The share of Al replaced by Ga required for the maximum zone-centre vibration frequency of MgAl2O4 (R3m) to reach 766 cm⁻¹, within a tolerance of 3 cm⁻¹, is located by a series of r2SCAN runs in the unnamed code. The search was confined to the discrete settings 0, 25, 50, 75 and 100 %.

The first run, at 75 %, gives 735 cm⁻¹. Since the value is too low and its dependence on the setting is not yet known, a run at 50 % is added, giving 751 cm⁻¹.

A linear estimate from the last two runs places the target near 27 %, so the closest available setting, 25 %, is used next and yields 766 cm⁻¹. The target of 766 cm⁻¹ is thus met within the tolerance, and no further runs were required.